The aim is to identify, among 9 films that contain gallium, a crystal whose ionisation energy is 5.30 eV within 0.06 eV. Candidates are calculated sequentially with PW91, using SIESTA 5.4.2. Structural relaxation preceded the calculations and was carried out with PBEsol. The table below lists the band gap of each candidate, taken from earlier calculations.

| candidate | crystal structure | film | band gap (eV) |
|---|---|---|---|
| Ga2O3(100) | C2/m | 11.9 Å | 2.2 |
| Al5Ga2N7(110) | – | 11 Å, Ga at the surface | 2.5 |
| Ga2In2As3P(010) | Cm | 6.2 Å | 0.4 |
| GaCuSe2(110) | I-42d | 5.9 Å | 0.7 |
| VGaC2(11-20) | P6_3mc | 5.0 Å | 0.3 |
| AlGaS3(010) | C2/m | 3.6 Å | 1.5 |
| Al3Ga2Sb5(100) | C2 | 19.4 Å | 0.6 |
| Al2GaAs3(100) | Imm2 | 6.0 Å | 0.3 |
| Ga3SbAs2(100) | C2 | 18.5 Å | 0.7 |

Among films that contain gallium, a larger band gap has in earlier results mostly gone with a higher ionisation energy, and the choice is made accordingly. The first candidate is Al5Ga2N7(110), with a calculated ionisation energy of 5.92 eV. Since the value exceeds the target, the search moves to a smaller band gap and takes Ga2O3(100) (2.2 eV). Its result is 7.06 eV. Against the rule of thumb, Ga2O3(100) lies further from the target than the previous candidate. The band gap is therefore not the only factor, and the search goes on. As the result lies above the target, Ga2In2As3P(010) is chosen next for its smaller band gap of 0.4 eV. It yields 5.01 eV. This is below the target, so a crystal with a larger band gap is taken next: GaCuSe2(110), with a band gap of 0.7 eV. It gives 5.29 eV. With this result the target of 5.30 eV is met within the tolerance, and the search among the crystals ends here.